For Si2N2O (Cmc2_1), the share of Si replaced by Ge is varied until the lattice parameter b comes within 0.0100 Å of 5.6107 Å, with each setting calculated in SevenNet at the SevenNet-l3i5 level. Runs are possible at the following settings only: 0, 25, 50, 75 and 100 %.

A first calculation at 75 % yields 5.7605 Å. Because a single run gives no indication of how the setting should be changed to lower the value, a second run is performed at 50 %. The result is 5.6862 Å.

The last two runs are joined by a straight line, which meets the target at roughly 25 %. A run at 25 %, the nearest available setting, yields 5.6123 Å. This is within the tolerance around the target of 5.6107 Å, and the search is ended after three runs.

The table below lists each run described above, in the order of execution.

```
share replaced (%)   b (Å)
75                  5.7605
50                  5.6862
25                  5.6123
```